Using LAMMPS with EAM, we looked for the pressure at which Nb (bcc) attains a volume per atom of 17.3 Å³, accepting results within 0.1 Å³. Runs are available at 0, 4, 8 and 16 GPa and at no other settings.

The first run, at 0 GPa, gives 18.1 Å³.

The value so far is too high. Since pressure lowers the volume per atom, the next run moved to 4 GPa, which gave 17.7 Å³.

From a straight line through the last pair of results, the target should be reached near 8.0 GPa. The nearest setting available to us is 8 GPa, and it yields 17.3 Å³.

This is within the tolerance of the target value, so the search ends here after three runs.